We wish to determine the biaxial strain in the (0001) plane for which AlBO3 (R-3c) has a strain normal to the plane of 1.960 %, allowing a tolerance of 0.200 %. Each trial is a calculation with PBEsol, carried out in VASP. Runs may be carried out at -3, -1.5, +1.5 and +3 %, and at no other settings.

A first calculation at +1.5 % gives a value of -0.826 %.

As the value found so far is too low and a crystal that is stretched in a plane usually gets thinner across it, the search continues with -3 %. The result at this setting is 1.842 %.

This lies within the tolerance of the target, and the search ends here after two runs.